# Share of Ir replaced by Co needed for a target density in Ga3Ir (P4_2/mnm)

At which share of Ir replaced by Co does the density of Ga3Ir (P4_2/mnm) reach 7.94 g/cm³, within 0.10 g/cm³? Calculations with PBEsol in VASP answer this. Values are available at 0, 25, 50, 75 and 100 %. Other settings have no entries.

We start at 100 %. This gives 7.37 g/cm³. The first result, from an end setting, was too low. Settings on one side are all that is left. We try 75 % next. The result is 7.98 g/cm³. The target is met within the tolerance. The search ends after two runs. Interpolating between the runs gives about 76.6 % for exactly 7.94 g/cm³.